**The biaxial strain in the (11-20) plane at which GaN (wurtzite) reaches the wanted volume per atom**

I looked for the biaxial strain in the (11-20) plane at which GaN (wurtzite) has a volume per atom of 11.492 Å³, within 0.020 Å³. The runs used PBEsol in the unnamed code. We can only run it at 0, +0.8, +1.6 and +2.4 %.

I started at 0 %. That gave 11.371 Å³.

The value is too low. From physics, stretching a crystal usually gives it more volume. So the next run uses +0.8 %. The result is 11.497 Å³.

This lies within the tolerance of the target. The search took two runs.

Interpolating between runs, exactly 11.492 Å³ would be reached at about +0.768 %.